Matching a target shear modulus within crystals that contain germanium

We search 13 crystals that contain germanium for one with a shear modulus of 34 GPa, within 5 GPa, and calculate the shear modulus with GFN1-xTB in tblite for one candidate at a time. Earlier calculations provide the mean nearest-neighbour distance of each candidate, listed below.

```
candidate   structure  mean nearest-neighbour distance (Å)
Si5GeN8          R-3m                                 1.85
Si4GePbN8         R3m                                 1.90
Ga8GeSnO16        P-1                                 1.86
Si2Ge5Sn3         R3m                                 2.52
GeSnC8            R3m                                 1.64
Ge4Sn             R3m                                 2.50
Ge15Pb           P3m1                                 2.52
Ge4Sn5C           R3m                                 2.45
Si2Ge2Sn          R3m                                 2.49
SiGe2Sn3           Cm                                 2.53
Ge7Sn5             P3                                 2.54
Si2Ge7Sn         Imm2                                 2.48
Si3Ge2PbC2       Cmm2                                 2.14
```

The choice follows a trend from earlier results for crystals that contain germanium: where the mean nearest-neighbour distance is larger, the shear modulus is mostly lower.

The search begins with Ge15Pb. Its shear modulus is 27 GPa. The result is too low, so we move to a crystal with a smaller mean nearest-neighbour distance: Si2Ge7Sn, with 2.48 Å. It gives 34 GPa. With this result the crystal matches 34 GPa, and the search stops after two runs.